Sequential SevenNet-0 calculations in SevenNet are used to identify, among 14 crystals that contain carbon, a crystal with a Young's modulus of 335.4 GPa within 10.0 GPa.

Earlier calculations give the formation energy of each candidate:

| candidate | formation energy (eV/atom) |
|---|---|
| CdSiCS (P3m1) | 0.031 |
| Al2TeC (R3m) | -0.009 |
| Hf3AlC (Pm-3m) | -0.653 |
| Mn2FeSnC (P4/mmm) | -0.055 |
| NbW2CN2 (P3m1) | -0.261 |
| Ti4TaCN4 (Imm2) | -1.510 |
| Al3InC2O2 (P3m1) | -0.920 |
| SnC3O8 (C2) | -1.030 |
| Si7PbC8 (P3m1) | 0.052 |
| Ti6CN5 (Cmmm) | -1.663 |
| ZrHf2CN2 (Imm2) | -1.544 |
| Sr6TeCN2 (P4/mmm) | -0.365 |
| TaW2CN2 (Cm) | -0.375 |
| Hf2Ti2NbC2N3 (Imm2) | -1.390 |

Among crystals that contain carbon, previous calculations indicate that those with a higher formation energy mostly have a lower Young's modulus, which is used to select the next candidate. Starting with Al3InC2O2, the Young's modulus is 132.9 GPa. The result is too low. Next is a crystal with a lower formation energy: Ti6CN5, with -1.663 eV/atom. It gives 390.8 GPa. From a linear fit to the last two results, the target corresponds to a formation energy near -1.503 eV/atom. Ti4TaCN4, at -1.510 eV/atom, is calculated next: 356.1 GPa. A straight line through the last two results places the target at a formation energy of about -1.419 eV/atom. The closest remaining candidate is Hf2Ti2NbC2N3 (-1.390 eV/atom), which gives 337.8 GPa. This crystal is therefore identified as the one sought, and no further candidates are examined.